Task: find which of 8 chromium-doped crystals has a maximum atomic orbital moment of 0.04 μB, within 0.01 μB. The maximum atomic orbital moment is calculated for one candidate at a time, with PBEsol+SOC in VASP 6.6.1. The input structures had already been relaxed using r2SCAN.

From earlier calculations, the maximum atomic spin moment of every candidate is known. It is listed below.

\begin{tabular}{lrrr}
\hline
candidate & crystal structure & defect & max. spin moment of an atom (μB) \\
\hline
Si & diamond & Cr-doped, cell of 54 atoms & 2.3 \\
MgO & rock salt & Cr-doped, cell of 54 atoms & 3.5 \\
Cu2ZnSnS4 & I-4 & Cr-doped, cell of 32 atoms & 3.4 \\
Cu & fcc & Cr-doped, cell of 27 atoms & 3.2 \\
Ta2O5 & Cmmm & Cr-doped, cell of 28 atoms & 1.0 \\
Bi2SeO2 & I4/mmm & Cr-doped, cell of 25 atoms & 2.9 \\
MoB2 & P6/mmm & Cr-doped, cell of 24 atoms & 1.6 \\
ZnS & zinc blende & Cr-doped, cell of 32 atoms & 3.4 \\
\hline
\end{tabular}

Earlier results on chromium-doped crystals are used here. In that group, the maximum atomic orbital moment is mostly larger where the maximum atomic spin moment is larger.

Start: Cr-doped Si, with a maximum atomic orbital moment of 0.02 μB. Too low. We choose Cr-doped Bi2SeO2, with a larger maximum atomic spin moment of 2.9 μB. It gives 0.01 μB. For Cr-doped Bi2SeO2 the result moved away from the target. The maximum atomic spin moment is a rough guide only. We continue. Since the value fell short of the target, Cr-doped MgO was chosen for its larger maximum atomic spin moment of 3.5 μB. The result was 0.04 μB. This is the crystal in question, and the search is done.